## The mean nearest-neighbour distance of KNa2Sb (Heusler) as a function of biaxial strain in the (001) plane: locating the target

We want the biaxial strain in the (001) plane at which the mean nearest-neighbour distance of KNa2Sb (Heusler) comes to 3.317 Å, give or take 0.002 Å, and we are finding it with PET-MAD-S 1.6 in UPET. We can carry out the calculations at -1.6, -0.8, 0, +0.8 and +1.6 %, and at no other settings.

The first run, at 0 %, gives 3.329 Å.

Our current value is too high, and stretching a crystal usually moves its atoms apart. That tells us which side to search, so the next setting was -0.8 %, giving 3.318 Å.

This is close enough to the target of 3.317 Å, and we stop after two runs.